The question is at which biaxial strain in the (010) plane the volume per atom of Mg3Zn5O8 (Imm2) reaches 12.481 Å³, within 0.010 Å³. It is answered by rigid-ion Morse calculations in LAMMPS. Runs can be performed at the following settings only: -0.75, 0, +0.75 and +1.5 %.

At 0 %, a value of 12.318 Å³ is found in the first run. Because stretching a crystal usually gives it more volume, a value that is too low indicates on which side the next setting should lie. The setting +1.5 % was taken and yielded 12.481 Å³. This result is accepted, as it falls within the tolerance of the target. The search required two runs.